Sought is a crystal among 11 antimony-doped crystals that contain germanium whose substitution energy is 1.087 eV (within 0.100 eV). Candidates are calculated one after the other with LDA, using VASP 6.6.1.

From earlier calculations, the following values of distance to the site's neighbours are available for the candidates:

| candidate | crystal structure | defect | mean distance to neighbours (Å) |
|---|---|---|---|
| SiGe4Sn3 | P-43m | Sb-doped, cell of 32 atoms | 2.66 |
| Si2Ge | P3m1 | Sb-doped, cell of 36 atoms | 2.56 |
| SrLi2GeS4 | I-42m | Sb-doped, +0.8% biaxial strain in the (001) plane, cell of 32 atoms | 2.45 |
| Si3Ge3N8 | C2 | Sb-doped, cell of 28 atoms | 2.05 |
| SiGe3Sn2 | P3m1 | Sb-doped, cell of 24 atoms | 2.65 |
| Si2GeN4 | R3m | Sb-doped, cell of 28 atoms | 2.01 |
| Ge2SnTe2Se | P3m1 | Sb-doped, cell of 24 atoms | 3.05 |
| Si5GeN8 | I-4 | Sb-doped, cell of 28 atoms | 2.09 |
| Ge3Sn | R3m | Sb-doped, +0.5% biaxial strain in the (0001) plane, cell of 28 atoms | 2.69 |
| GeFe2O4 | spinel | Sb-doped, cell of 28 atoms | 2.03 |
| SiGe | P3m1 | Sb-doped, cell of 24 atoms | 2.59 |

For antimony-doped crystals that contain germanium, earlier results indicate that the substitution energy is mostly lower when the distance to the site's neighbours is larger. This trend was applied when selecting candidates.

The first candidate is Sb-doped GeFe2O4, for which 1.869 eV is obtained. The result is above the target. Sb-doped Si5GeN8, whose distance to the site's neighbours is larger (2.09 Å), is calculated next, and 5.637 eV is obtained. Against the rule of thumb, Sb-doped Si5GeN8 led further from the target, which shows that more than the distance to the site's neighbours matters. The search is continued nonetheless. With the result above the target, Sb-doped Ge2SnTe2Se is calculated next, as its distance to the site's neighbours of 3.05 Å is larger. This yields 0.591 eV. The result is below the target. Sb-doped Ge3Sn, whose distance to the site's neighbours is smaller (2.69 Å), is calculated next, and 0.495 eV is obtained. With Sb-doped Ge3Sn, the result moved away from the target instead of toward it. The distance to the site's neighbours is evidently not all that counts, and further candidates are tried. With the result below the target, Sb-doped Si2Ge is calculated next, as its distance to the site's neighbours of 2.56 Å is smaller. This yields 1.086 eV. With this, the sought crystal is found, and no further candidates were calculated.